The question addressed here is at which biaxial strain in the (001) plane the density of TiO2 (P4_2/mnm) reaches 4.160 g/cm³, within 0.009 g/cm³, and calculations with MACE at the MACE-MPA-0+D3(BJ) level are used to answer it. In practice this question can only be addressed at -1.5, -0.75, 0, +0.75 and +1.5 %, since these are the only settings at which runs are possible.

The first run, at 0 %, gives 4.220 g/cm³.

The result so far was too high, and since stretching a crystal usually lowers its density, the next run used +0.75 %, which gave 4.177 g/cm³.

The last step did not go far enough, so the search advances to +1.5 %, obtaining 4.134 g/cm³.

The target of 4.160 g/cm³ falls between the results for +0.75 % and +1.5 %, two neighbouring settings, and since neither is within the tolerance, the search concluded without a match. The closest result is that of +0.75 %, at 4.177 g/cm³, while a straight line between the two points meets the target at about +1.05 %.